We are looking for a crystal among 12 crystals of space group P3m1 that contain carbon whose volume per atom is 12.93 Å³, give or take 0.50 Å³. Each candidate is calculated separately with rev-vdW-DF2 in VASP. Before starting, here is the mean atomic mass of every candidate, taken as known.

```
candidate    mean atomic mass (u)
SiGe7C8                     39.54
SnAs2Se5C                   75.05
Si4GeC3                     27.63
Ge2SnPb2C                  115.06
NbSi7Ge4C4                  39.25
Sn2Te5SeC                  107.38
TiPbCO                      70.77
TaSi3C4                     39.16
Si3Ge2Pb3C4                 74.93
SiSn3C2                     68.04
Zr3Ta3Ge2C4                 84.15
Zr2Ge2SnC                   76.40
```

Earlier results for crystals of space group P3m1 that contain carbon show that those with a higher mean atomic mass mostly have a larger volume per atom. We use this to guide the choice. The search begins with Zr3Ta3Ge2C4. Its volume per atom is 17.52 Å³. That is too high, so we move to a crystal with a lower mean atomic mass: SiSn3C2, at 68.04 u. It gives 19.06 Å³. The result for SiSn3C2 breaks the rule of thumb, a reminder that the mean atomic mass is not the only factor. The search continues. Since the result is too high, the next candidate should have a lower mean atomic mass. We take TaSi3C4 (39.16 u) and get 11.38 Å³. The last two results give a linear estimate of about 44.99 u for the mean atomic mass. Of the crystals still left, SiGe7C8 is closest at 39.54 u. Its result is 12.93 Å³. This is the one we were looking for, found after four runs.